# Searching crystals of space group P-4m2 that contain phosphorus for a target density

Among 14 crystals of space group P-4m2 that contain phosphorus, we seek one whose density is 5.04 g/cm³, within 0.10 g/cm³. Calculations with PET-OMat-S in UPET 0.3.1 check the candidates one at a time.

For each candidate, the table shows its known mean atomic mass.

\begin{tabular}{lr}
\hline
candidate & mean atomic mass (u) \\
\hline
Al2GaInP4 & 45.30 \\
In4SbAsP2 & 89.74 \\
AlInP2 & 50.94 \\
ZnSnP2 & 61.51 \\
Na2InCuP2 & 47.72 \\
In3AsP2 & 80.22 \\
InBP2 & 46.89 \\
Co2PCl & 46.07 \\
Mg2PCl & 28.76 \\
AlGa2InP4 & 50.64 \\
LiNd2AgP4 & 65.90 \\
GaInAsP & 72.61 \\
GaBP2 & 35.62 \\
AlBP2 & 24.93 \\
\hline
\end{tabular}

Among crystals of space group P-4m2 that contain phosphorus, a higher mean atomic mass mostly goes with a higher density, according to earlier results. The search uses this to pick the next candidate. ZnSnP2 comes first. It gives 4.40 g/cm³. That falls short. Next is GaInAsP, whose mean atomic mass is higher at 72.61 u. The calculation yields 4.81 g/cm³. Draw a straight line through the last two points. It reaches the target at a mean atomic mass of roughly 78.84 u. In3AsP2, at 80.22 u, is the closest match left. It gives 4.85 g/cm³. Too low. In4SbAsP2 has a higher mean atomic mass, namely 89.74 u, so it comes next. It gives 5.03 g/cm³. With 5.03 g/cm³, In4SbAsP2 is close enough. The search ends here.